A target elastic constant C11 among crystals of space group P3m1

One candidate at a time, the elastic constant C11 of 9 crystals of space group P3m1 is calculated with r2SCAN+D3(BJ) in the unnamed plane-wave code until one comes to 74.0 GPa within 7.0 GPa.

Earlier calculations supply the volume per atom for the candidates, tabulated here.

| candidate | volume per atom (Å³) |
|---|---|
| Mo4TeS7 | 18.7 |
| Al4TeSeS2 | 24.7 |
| GeSnSe2S2 | 23.0 |
| GeSeS | 21.3 |
| In4TeSeS2 | 29.4 |
| AlInAsP | 23.9 |
| MgGeN2 | 11.8 |
| W4TeS7 | 18.8 |
| In4Se3S | 28.9 |

Among crystals of space group P3m1, a larger volume per atom has mostly gone with a lower elastic constant C11 in earlier results. The choice follows this.

Starting with Al4TeSeS2, the calculated elastic constant C11 is 102.3 GPa.

Too high, so the search moves to a larger volume per atom and takes In4Se3S, with 28.9 Å³. The result is 71.9 GPa.

That matches the target of 74.0 GPa within the tolerance, so this is the crystal looked for, found after two runs.